Target: a maximum zone-centre phonon frequency without LO shift of 232.0 cm⁻¹ for InSe (P6_3/mmc), within 0.5 cm⁻¹. The pressure is varied, and each run is calculated with MACE-MPA-0+D3(BJ) in MACE. Calculations are available only at 0, 0.5, 1, 1.5 and 2 GPa.

At 0 GPa, the first run yields 222.2 cm⁻¹. With the value of the first run too low at the extreme setting, the search can proceed in one direction only. It continues with 1 GPa, giving 226.8 cm⁻¹. By linear estimate from the last two runs, the target lies at about 2.13 GPa. The run at 2 GPa, the nearest setting available, gives 232.1 cm⁻¹. This lies within the tolerance, and the search is complete.